**Searching over the strain along [0001] under uniaxial stress for a target density in ZrTi2Cr2N5 (R3m)**

The task is to find the strain along [0001] under uniaxial stress at which ZrTi2Cr2N5 (R3m) has a density of 6.076 g/cm³, allowing a deviation of 0.004 g/cm³. To do so, we perform calculations with PBE in VASP. It should be kept in mind that runs are possible at 0, +1, +2 and +3 % and at no other settings.

To begin with, we try 0 %, and the result is 6.135 g/cm³.

The value so far is too high. We know that stretching a crystal usually lowers its density, so the next setting to try is +1 %. It gives 6.106 g/cm³.

Assuming a straight line through the two most recent points, we expect the target at about +2.0 %. The run at +2 %, the nearest available setting, gives 6.076 g/cm³.

The result meets the target of 6.076 g/cm³ within the tolerance, and no further runs are needed.

To close this part, the runs are shown once more in a single table, in the order in which they were done.

\begin{tabular}{lr}
\hline
strain (\%) & density (g/cm³) \\
\hline
0 & 6.135 \\
1 & 6.106 \\
2 & 6.076 \\
\hline
\end{tabular}